For Sn3SeS5 (P3m1), we want the strain along [0001] under uniaxial stress that gives a band gap of 1.53 eV within 0.01 eV. Calculations with HSE06@PBE in GPAW settle this. Structure relaxation had been done separately, with PBE+D3(BJ). Keep in mind that runs can be done only at -3, -1.5, 0, +1.5 and +3 %.

The search begins with a run at 0 %, which gives 1.46 eV. Too low so far, and with one point the direction is unknown. The run at +1.5 % gives 1.43 eV. From the last two runs, a linear estimate places the target at about -3.5 %. At -3 %, the nearest available setting, we obtain 1.52 eV. That meets the target: at -3 %, the result is 1.52 eV, after three runs in all.